The task is to find the strain along [110] under uniaxial stress at which the volume per atom of In5As4P (I-4m2) reaches 27.504 Å³, within 0.020 Å³, using PBEsol calculations in Quantum ESPRESSO. Runs are possible at -1.5, 0, +1.5 and +3 % only, so the answer has to be one of these settings.

At 0 %, the first run yields 27.621 Å³. The value so far is too high. Since stretching a crystal usually gives it more volume, the next setting is −1.5 %, which gives 27.509 Å³. Here the target of 27.504 Å³ is met within the tolerance, after two runs in total.